For TaC (zinc blende), we want a mean nearest-neighbour distance of 2.024 Å (within 0.001 Å) and ask which thickness of a film with (110) faces gives it. Calculations with PET-OMAD-S in UPET were used to find out. The calculations could be done at 6.8, 10.2, 13.6 and 17 Å only.

The first run, at 13.6 Å, gives 2.047 Å. This is higher than we want, and we need a second point to see which way to go. At 6.8 Å we get 2.023 Å. This meets the target of 2.024 Å within the tolerance, which ends the search.